At which share of Te replaced by S does the lattice parameter a of Sb4Te3Se3 (C2/m) reach 18.9556 Å, within 0.0600 Å? I answer this with PBE+D3(BJ) calculations in VASP 6.6.1. The available settings are 0, 33.3, 66.7 and 100 %, and I have no runs between them.

I start at 33.3 %, which gives 19.3619 Å. The result lies above the target, but the direction is not yet clear from one run, so I try 100 %. That gives 18.7039 Å.

The last two runs, joined by a straight line, point to about 74 %. I take 66.7 % as the nearest setting and obtain 18.9450 Å. This meets the target: at 66.7 % the value is 18.9450 Å, after three runs.